Which of 15 crystals of three elements has a maximum zone-centre phonon frequency without LO shift of 1059.11 cm⁻¹, within 30.00 cm⁻¹? Candidates are calculated one by one with GAM in VASP.

Mean atomic mass is already known for all candidates:

| candidate | structure | mean atomic mass (u) |
|---|---|---|
| AlCuPd2 | I4/mmm | 75.84 |
| SrRu2O6 | P-31m | 42.86 |
| Mg6Se5S | C2/m | 47.73 |
| CuPN2 | I-42d | 30.63 |
| Al2CoNi | Heusler | 42.90 |
| NbAl3Ni2 | P4/mmm | 48.54 |
| Al2NiRh | Heusler | 53.89 |
| IrGeP | Pmn2_1 | 98.61 |
| AlWO4 | C2/m | 45.80 |
| SrCa2S3 | P-3m1 | 43.99 |
| TaAl3Ni2 | P4/mmm | 63.21 |
| AlCuRu2 | Heusler | 73.17 |
| SrB2C2 | I4/mcm | 26.65 |
| Al2NiAg | Heusler | 55.13 |
| AlAgO2 | P6_3/mmc | 41.71 |

Among crystals of three elements, earlier results link a higher mean atomic mass to a lower maximum zone-centre phonon frequency without LO shift in most cases. The search uses this to pick the next candidate. The first crystal calculated is AlCuRu2, with a maximum zone-centre phonon frequency without LO shift of 352.78 cm⁻¹. Result too low. Next candidate CuPN2, mean atomic mass 30.63 u, lower than before. Result 1038.71 cm⁻¹. Target met. This crystal ends the search after two runs.